At which biaxial strain in the (100) plane does LiBiO2 (P4mm) reach a band gap of 1.51 eV, within 0.01 eV? This is determined by calculations with PBE+D3(BJ) in VASP. Calculations are available only at 0, +1.5, +3 and +4.5 %.

The first run, at +1.5 %, gives 1.46 eV. Too low. To find the direction, the next run is made at +3 %, giving 1.42 eV. The last two runs, joined by a straight line, give an estimate of -0.4 %. At 0 %, the nearest setting available, the result is 1.51 eV. This is within the tolerance, and the search ends.